It is asked at which strain along [11-20] under uniaxial stress the volume per atom of TiTa5Al2C4 (P3m1) reaches 13.064 Å³, within 0.006 Å³. The question is answered by calculations with PET-MAD-S 1.6 in UPET 0.3.1. The settings open to calculation are restricted to -2.4, -1.6, -0.8 and 0 %.

The first run, at 0 %, gives 13.114 Å³. The value obtained so far is too high. Since stretching a crystal usually gives it more volume, the next run is made at -1.6 %, which gives 13.032 Å³.

A linear estimate from the last two runs places the target at about -0.98 %. The run is therefore made at -0.8 %, the nearest available setting, and yields 13.065 Å³. This value lies within the tolerance of the target, so the search is concluded after three runs.